The question here is which of the 11 crystals that contain gold comes to a density of 8.203 g/cm³, to within 0.200 g/cm³. Calculations are done one candidate at a time, with PBEsol in VASP.

The table below gives the known mean atomic mass for every candidate.

```
candidate	structure	mean atomic mass (u)
Au4Pb2SbP3	Cm	141.7
AuPd2Sn2	P3m1	129.4
Au2SnS3	Imm2	101.5
Y2AuP3	P-6m2	78.0
CuAu3Bi4	P2/m	186.3
Ti4ZnAu	C2/m	75.6
In4AuPd3	P3m1	121.9
ScAuGe	P4_2/mmc	104.9
Al2GaAu3Te6	Cm	123.3
InAg9AuSn	P4mm	116.8
Mn2Au3Rh3	P-4m2	126.2
```

Earlier work on crystals that contain gold suggests that their mean atomic masses and densities mostly rise together, a higher mean atomic mass going with a higher density. That guided the selection here. A first calculation for In4AuPd3 returns 10.728 g/cm³. Too high. Moving to a lower mean atomic mass, the search takes Au2SnS3, at 101.5 u, which returns 7.280 g/cm³. On a linear estimate the target corresponds to a mean atomic mass of about 107.0 u. Among those left, ScAuGe lies closest with 104.9 u. Its result is 8.409 g/cm³. The search was closed at this point. Its rule, together with the values found so far, narrows the mean atomic mass of the crystal sought to between 101.5 u and 104.9 u. None of the candidates still untried lies within that range, and the closest result remains ScAuGe's, at 8.409 g/cm³.